**Finding a wanted net spin moment per atom among crystals that contain manganese**

The task is to find, among 12 crystals that contain manganese, a crystal with a net spin moment per atom of 0.70 μB, within 0.05 μB. Each candidate is calculated in turn with PBE in CP2K 2026.2. The geometries used here come from an earlier relaxation with LDA.

From earlier calculations we already know the density of states near the Fermi level of each candidate:

| candidate | structure | DOS within 0.2 eV of the Fermi level (states/eV per atom) |
|---|---|---|
| Mn6ZnAgN2 | P4/mmm | 0.7 |
| Mn2FeCoB4 | Pm | 0.5 |
| La2MnRuO6 | Fm-3m | 0.3 |
| Mn6ZnCuN2 | P4/mmm | 0.9 |
| MnFe3 | P4/mmm | 0.9 |
| Mn2CrGaN | P4/mmm | 0.8 |
| MnMoN2 | P6_3/mmc | 0.4 |
| MnCrGe2 | Heusler | 0.4 |
| MnZn2Ni | P4/mmm | 0.6 |
| Mn2SeO | I-4m2 | 0.8 |
| Mn6ZnAuN2 | P4/mmm | 0.7 |
| MnAl2Ni | P4/mmm | 0.4 |

In earlier results for crystals that contain manganese, density of states near the Fermi level and net spin moment per atom mostly rise together: a higher density of states near the Fermi level tends to mean a larger net spin moment per atom.

Our first calculation is for Mn2FeCoB4, and it gives a net spin moment per atom of 0.62 μB. With the result below the target, the next choice is MnZn2Ni, which has a higher density of states near the Fermi level of 0.6 states/eV per atom. Its result is 0.70 μB. This is close enough, so the search ends with this crystal after two runs.